# Finding the biaxial strain in the (100) plane that gives SrRuO3 (C2/m) the wanted in-plane stress

This search looks for the biaxial strain in the (100) plane that gives SrRuO3 (C2/m) an in-plane stress of -0.5 GPa, within 0.1 GPa. All runs use PBE in VASP. Runs can only be done at the following settings: -2, -1, +1 and +2 %.

The first result, at +2 %, is 1.3 GPa. We know that more stretching needs more tensile stress. With the current value too high, that points toward +1 %, which comes out at 0.5 GPa.

A linear estimate based on the last two runs lands at about -0.2 %. The run at the nearest setting, -1 %, gives -0.5 GPa. The target of -0.5 GPa is met within the tolerance, and the search ends here.

The table below collects every run from this page, in the order they were made.

| strain (%) | in-plane stress (GPa) |
|---|---|
| 2 | 1.3 |
| 1 | 0.5 |
| -1 | -0.5 |